**Finding the biaxial strain in the (001) plane that gives TlI (rock salt) a chosen density**

The question now is at which biaxial strain in the (001) plane the density of TlI (rock salt) reaches 5.985 g/cm³, to within 0.008 g/cm³. I answer it with PET-OMat-S calculations in UPET. I can only run the calculation at -0.5, 0, +0.5 and +1 %, so I will restrict the search to these settings.

I begin at 0 %, which gives 6.095 g/cm³. The value so far is too high. Since stretching a crystal usually lowers its density, I move to +0.5 %, which gives 6.042 g/cm³. A straight line through the last two runs reaches the target at about +1.04 %. The nearest setting available is +1 %, which gives 5.990 g/cm³. The result lies within the tolerance of the target, so I am done after three runs.